# Finding the strain along [001] under uniaxial stress that gives ZrPdSe4 (P2/m) the wanted transverse strain

This search looks for the strain along [001] under uniaxial stress that brings the transverse strain of ZrPdSe4 (P2/m) to -0.411 %, within 0.080 %, using LDA in SIESTA 5.4.2. We can run at -2.4, -1.2, +1.2 and +2.4 %, nothing in between.

At +2.4 % the result is -0.736 %. Next run: +1.2 %, chosen because the value is too low and a crystal that is stretched in one direction usually shrinks across it. It gives -0.369 %. This is within the tolerance, so the search ends.